This search asks which pressure gives Ga3InSe2S2 (P3m1) a mean nearest-neighbour distance of 2.423 Å, to within 0.002 Å. Each step is a PBE+D3(BJ) calculation in GPAW. We can compute the crystal only at 0, 1.5, 3 and 4.5 GPa.

At 0 GPa, the calculation returns 2.461 Å. The value so far is too high. Since pressure usually brings the atoms closer together, the next run moves to 1.5 GPa, which gives 2.447 Å. Fitting a straight line to the last two runs, we expect the target at about 4.1 GPa. The run at 4.5 GPa, the nearest setting, returns 2.423 Å. This result lies close enough to the target of 2.423 Å, and the search ends after three runs.

The table below lists every run described above, in the order we carried them out.

```json
[
  {"pressure (GPa)": 0, "mean nearest-neighbour distance (Å)": 2.461},
  {"pressure (GPa)": 1.5, "mean nearest-neighbour distance (Å)": 2.447},
  {"pressure (GPa)": 4.5, "mean nearest-neighbour distance (Å)": 2.423}
]
```